At which biaxial strain in the (0001) plane does the minimum direct gap of AlGaO3 (R3m) reach 2.04 eV, within 0.02 eV? We answer this with PBEsol+D3 calculations in GPAW. A relaxation with rev-vdW-DF2 precedes these calculations and supplies the crystal structures. Our setup supports runs at 0, +0.5, +1 and +1.5 % only.

A first run at +1.5 % returns 2.30 eV. The first run uses a setting at the end of the available range and gives a value that is too high. Only settings on one side remain, so the next run uses +0.5 %, which gives 1.93 eV. A straight line through the two latest results meets the target near +0.80 %, so the next run uses +1 % and returns 2.04 eV. With the result inside the tolerance around the target of 2.04 eV, the search finishes after three runs.